Worked example: which biaxial strain in the (0001) plane yields the wanted volume per atom for VWSe2S2 (P3m1)

Our target is a volume per atom of 18.806 Å³ for VWSe2S2 (P3m1), with a tolerance of 0.060 Å³. The quantity to vary is the biaxial strain in the (0001) plane. Calculations are done with PBE+D3(BJ) in VASP. The allowed settings are -2, -1, 0, +1 and +2 %, and no others.

Start with a run at 0 %. This gives 18.241 Å³. We have a value that is too low. It is known that stretching a crystal usually gives it more volume. That points the search toward +2 %. With +2 % we obtain 18.828 Å³.

The result at +2 %, 18.828 Å³, is close enough to 18.806 Å³. We stop after two runs. A finer estimate by interpolation puts exactly 18.806 Å³ at about +1.93 %.